Calculations with VASP at the PBEsol level were used to find the pressure for which the maximum zone-centre phonon frequency without LO shift of LiCu2Si (Heusler) lies within 4.00 cm⁻¹ of 448.92 cm⁻¹. I could run the calculations only at the following settings: 0, 5, 10, 15 and 20 GPa.

A first run at 5 GPa resulted in 471.34 cm⁻¹. The value was too high. Since one run alone does not indicate the direction, a second run followed at 10 GPa, giving 492.99 cm⁻¹.

A straight line through the last two runs reaches the target at about -0.2 GPa. The nearest available setting is 0 GPa, and it gave 447.21 cm⁻¹. Since this value lies within the tolerance, no further runs were needed, and the search took three runs in total.